## Looking through crystals of space group P4/mmm that contain oxygen for the right volume per atom

To find which of 15 crystals of space group P4/mmm that contain oxygen reaches a volume per atom of 13.65 Å³ (within 0.20 Å³), I calculated candidates one after the other using PBEsol in GPAW.

The table gives the mean atomic mass, known beforehand, for each candidate.

| candidate | mean atomic mass (u) |
|---|---|
| NbPb2BiO6 | 81.23 |
| SrGe2PbO6 | 53.61 |
| LuBi2ClO4 | 86.55 |
| MgCdO2 | 42.18 |
| TiCdSO2 | 44.87 |
| Ba2NbVO6 | 51.45 |
| Sr2CaPbO | 87.70 |
| Ba3Ti2SnO9 | 51.36 |
| Sr2TiNbO6 | 41.20 |
| InPbO2 | 88.50 |
| Ba2ZrTiO6 | 50.97 |
| Ba2HfTiO6 | 59.70 |
| KSn2BiO6 | 58.15 |
| Ba2LaNbO6 | 60.25 |
| ScPb2BiO6 | 76.43 |

The guide here was a trend from earlier results for crystals of space group P4/mmm that contain oxygen, in which a higher mean atomic mass mostly comes with a larger volume per atom.

Starting with InPbO2, I got a volume per atom of 16.02 Å³. Too high, so I picked ScPb2BiO6, whose mean atomic mass of 76.43 u is lower. Its result was 14.09 Å³. That is too high, so the next candidate needed a lower mean atomic mass: Ba2HfTiO6, with 59.70 u. It gave 13.54 Å³. This one fits, and the search ended after three runs.